## Which pressure gives ReWSe4 (P-6m2) the density of states near the Fermi level we want?

The goal is to find the pressure that brings the density of states near the Fermi level of ReWSe4 (P-6m2) to 0.527 states/eV per atom, with a tolerance of 0.004 states/eV per atom. Each run is an optB88-vdW calculation in SIESTA. For the geometry, we used structures that had already been relaxed with PBE+D3(BJ). Keep in mind that runs exist for 0, 1, 2 and 3 GPa only.

We start at 0 GPa and get 0.611 states/eV per atom. With 2 GPa, the next run gives 0.549 states/eV per atom. This is the only direction left, because the first run used the last setting at one end of the range and its value was too high. The linear estimate from the last two runs is about 2.7 GPa. Of the available settings, 3 GPa is nearest. It gives 0.529 states/eV per atom. The result is within the tolerance, and the search is finished after three runs.

All runs so far are summarised below, listed in the order in which they were made.

| pressure (GPa) | DOS within 0.2 eV of the Fermi level (states/eV per atom) |
|---|---|
| 0 | 0.611 |
| 2 | 0.549 |
| 3 | 0.529 |